A target volume per atom among crystals that contain boron

Calculations with PBE in VASP 6.6.1 are used, one candidate at a time, to find which of 12 crystals that contain boron has a volume per atom of 13.29 Å³ to within 0.30 Å³. Already known for all candidates, the mean atomic mass is collected in the table below.

```
candidate,mean atomic mass (u)
Sm2Fe17B3 (R-3m),58
Ga2B3PN4 (Imm2),26
BaMgB8 (Pmn2_1),25
AlB4Sb3As2 (Imm2),59
La3Ni13B2 (P6/mmm),67
Ba2CdB6O12 (R-3),31
Y2In3BN6 (Cm),51
SrMgB8 (Pmn2_1),20
Tb2TmCo7B2 (P6_3/mmc),77
NdCo4B4 (P4_2/n),47
La2AlFe2B2 (C2/c),63
AlB5Sb6 (P3m1),68
```

Among crystals that contain boron, a higher mean atomic mass has mostly gone with a larger volume per atom in earlier results, and the choice of candidates follows this.

The first candidate is BaMgB8, with a volume per atom of 10.81 Å³.

Next comes NdCo4B4, chosen for its higher mean atomic mass of 47 u because the last result was too low, and it yields 10.49 Å³.

With NdCo4B4, the result departs from the target rather than approaching it, so mean atomic mass does not account for everything. The search proceeds. With the value too low, La3Ni13B2 follows, having a higher mean atomic mass of 67 u. It gives 13.48 Å³.

With this result inside the tolerance, the search among crystals ends after three runs.